## Picking one of the films that contain nitrogen by its electron affinity

Question: which of 9 films that contain nitrogen reaches an electron affinity of 3.001 eV, within 0.020 eV? Candidates are taken one by one and calculated with PBE+D4 in CP2K. These values rest on structures relaxed earlier with PBE.

From previous calculations, the band gaps of the candidates are:

```
candidate,crystal structure,film,band gap (eV)
AlN(10-10),wurtzite,8.1 Å,2.59
Al9As2PN6(100),–,"10 Å, P at the surface",1.30
Al8SbAs4P2N(11-20),–,"8 Å, N at the surface",1.24
InN(110),zinc blende,10.7 Å,0.40
Al3AsN2(100),–,"10 Å, As at the surface",1.33
Al9SbAs2N6(100),–,"10 Å, Sb at the surface",1.32
GaBPN(11-20),R3m,6.4 Å,1.25
AlGaPN(11-20),R3m,7.0 Å,0.68
AlIn2N3(100),Cmc2_1,15.4 Å,0.80
```

Among films that contain nitrogen, a larger band gap has mostly gone with a smaller electron affinity in earlier results. The search uses this to pick candidates.

1. For Al8SbAs4P2N(11-20), the first candidate, the result is 4.014 eV.
2. Too high, so a larger band gap is wanted next. Al3AsN2(100), with 1.33 eV, gives 3.868 eV.
3. The result is too high. We move to a crystal with a larger band gap, AlN(10-10) (2.59 eV), which gives 2.995 eV.

AlN(10-10) meets the target with 2.995 eV, after three runs.